# SiGe3 (R3m): finding the biaxial strain in the (0001) plane that gives the wanted volume per atom

Here we look for a biaxial strain in the (0001) plane that brings the volume per atom of SiGe3 (R3m) to 21.2 Å³. The tolerance is 0.1 Å³. The runs use PBEsol in VASP 6.6.1. Keep the available settings in mind. They are -2.25, -1.5, -0.75 and 0 %, and nothing in between.

The first run, at 0 %, gives 22.0 Å³. With the value too high, we look to what we know: stretching a crystal usually gives it more volume. This points to -0.75 %, which gives 21.7 Å³. The linear estimate from the last two runs is about -2.00 %. The nearest setting is -2.25 %. There we get 21.2 Å³. Good, that is within the tolerance. No more runs are needed.